A wanted band gap among crystals that contain selenium

I look for a band gap of 0.66 eV, within 0.03 eV, among 11 crystals that contain selenium. Each candidate is calculated separately with LDA (VWN) in FLEUR. All structures had been relaxed with rVV10 first.

The mean atomic mass is known in advance for all candidates:

```
candidate  structure  mean atomic mass (u)
WSe2        P6_3/mmc                113.93
HgPbSe2         P3m1                141.43
Sn2SeS          Amm2                 87.11
Ge4TeSeS2         Pm                 70.15
GeSe            Pnma                 75.80
PbSe            C2/m                143.09
WMoSe3S         P3m1                 91.46
SnPbSeS           Pm                109.24
Pt2SeSO2          Pm                 88.86
WTeSe          P-3m1                130.14
Sn2SeS        Pmn2_1                 87.11
```

I rely on a trend seen in earlier results for crystals that contain selenium: a higher mean atomic mass usually means a smaller band gap. I begin with GeSe and get a band gap of 0.78 eV. Too high. Moving to a higher mean atomic mass, the next choice is Sn2SeS (Pmn2_1) (87.11 u), which yields 0.64 eV. That is the crystal sought. I needed two runs to find it.